This section asks one question. What share of As replaced by Sb gives In3As2P (Pmm2) a volume per atom of 27.1 Å³, within 0.2 Å³? Runs with PBEsol in the unnamed plane-wave code settle it. We can compute results at 0, 25, 50, 75 and 100 %, and at no other setting.

At 100 %, the first run yields 31.3 Å³. The search started from an extreme setting. That run gave a value that was too high. All remaining settings therefore lie on one side. The next choice was 75 %, which gave 30.3 Å³. The step helped but was too small. Going on to 50 % gives 29.2 Å³. The last two runs suggest, on a straight line, about 2 %. So the next run is at 0 %, the nearest setting. It gives 27.2 Å³. The search ends here. The setting 0 % gives 27.2 Å³, which meets the target.